This part asks at which share of Ta replaced by Sb the lattice parameter a of NaTaO3 (cubic perovskite) comes to 3.918 Å, with a tolerance of 0.002 Å. To answer this, calculations were run with LDA in VASP. It should be kept in mind that runs are possible only at 0, 33.3, 66.7 and 100 %.

The search starts at 100 %, where the result is 3.894 Å. Since the first result was too low and it came from the setting at the very end of the range, the search had to move in the only direction left. This led to 33.3 %, which gave 3.913 Å. The direction was right, but the step was not large enough, so 0 % is tried next and gives 3.925 Å. The search ends without a match. The results for 0 % and 33.3 % bracket the target of 3.918 Å, but both are outside the tolerance, and there is no setting between them. The nearest result is 3.913 Å, from 33.3 %. Drawing a straight line between the two results gives an estimate of about 19 % for the target.